The goal is a crystal with a formation energy of −0.748 eV/atom, within 0.070 eV/atom. The candidates are 8 crystals that contain sulfur. We compute them one after another with PBEsol in VASP 6.6.1. The following table gives the known mean atomic mass for all candidates.

| candidate | structure | mean atomic mass (u) |
|---|---|---|
| In2BiSbSe2S2 | P2_1/m | 98 |
| Mg3CdS4 | P-6m2 | 39 |
| Ag2SeS | R-3m | 82 |
| Li2SO4 | Cmcm | 16 |
| CaSO4 | Pmn2_1 | 23 |
| Fe2SO | R-3m | 40 |
| Na2Ag2Sb4Se7S | Cm | 83 |
| BaAg2GeSe2S2 | Fmm2 | 81 |

Among crystals that contain sulfur, those with a higher mean atomic mass mostly have a higher formation energy, according to earlier results. The search uses this trend. The search begins with Li2SO4. Its formation energy is −1.976 eV/atom. Since the value is below the target, we try BaAg2GeSe2S2, with a higher mean atomic mass of 81 u. This gives −0.740 eV/atom. It matches −0.748 eV/atom within the tolerance. The search ends after two runs.